We want the mean nearest-neighbour distance of MnO2 (rutile) to come to 1.8851 Å, give or take 0.0004 Å, by changing the biaxial strain in the (100) plane. Each run is a calculation with PBE in VASP. Only the following settings are available for runs: -1.5, -1, -0.5 and 0 %.

The run at 0 % comes first and gives 1.8903 Å.

Here stretching a crystal usually moves its atoms apart. With the value so far too high, that places the next run at -0.5 %, and the result there is 1.8876 Å.

The linear estimate from the last two runs is about -0.96 %. The nearest setting we can use is -1 %, and it yields 1.8850 Å.

That is within the tolerance, and the search is complete.

It helps to see all the runs together. The table gives them in the order in which they were done.

\begin{tabular}{lr}
\hline
strain (\%) & mean nearest-neighbour distance (Å) \\
\hline
0 & 1.8903 \\
-0.5 & 1.8876 \\
-1 & 1.8850 \\
\hline
\end{tabular}